At which share of Ag replaced by Au does the formation energy of InAg (Pm) reach -0.0161 eV/atom, within 0.0070 eV/atom? We answer this with calculations using PBEsol in GPAW 26.7.0. Runs are available at 0, 60, 80 and 100 % and at no other settings.

A first calculation at 80 % yields -0.1519 eV/atom. The value is below the target, but a single run does not show the direction. A second run at 100 % gives -0.1589 eV/atom. The last step went the wrong way, so we go to the other side, to 60 %. This gives -0.1231 eV/atom. The last step went the right way but not far enough, so we go further, to 0 %. This gives -0.0165 eV/atom. This is within the tolerance of the target, so the search ends here after four runs.